How the pressure sets the volume per atom of BaCaTi2O6 (P4/mmm)

Calculations with rigid-ion Morse, run in LAMMPS, are used to find the pressure that brings the volume per atom of BaCaTi2O6 (P4/mmm) to 11.62 Å³, allowing 0.04 Å³ either way. Any answer has to come from a short list, since runs are available at 0, 4, 8 and 12 GPa and nowhere in between.

A first calculation at 0 GPa comes out at 12.11 Å³. So far the value is too high. Since pressure lowers the volume per atom, the next setting to try is 4 GPa, which gives 11.84 Å³. Drawing a straight line through the two most recent results puts the target near 7.3 GPa. We run at 8 GPa, the closest setting on offer, and get 11.60 Å³. The result is within the tolerance, so the search finishes after three runs.